Runs with PBEsol in VASP are used to pin down the biaxial strain in the (11-20) plane at which the density of AlGaIn2O6 (R3) equals 6.237 g/cm³, to within 0.010 g/cm³. Worth bearing in mind that runs are limited to 0, +1, +2 and +3 %.

We begin at 0 %, which gives 6.451 g/cm³. Because stretching a crystal usually lowers its density, and the current value is too high, +1 % is the setting to try next. It gives 6.378 g/cm³.

Drawing a straight line through the last two points puts the target near +2.9 %. We run the nearest available setting, +3 %, and get 6.237 g/cm³. Inside the tolerance, so no further runs are needed. Three runs in all.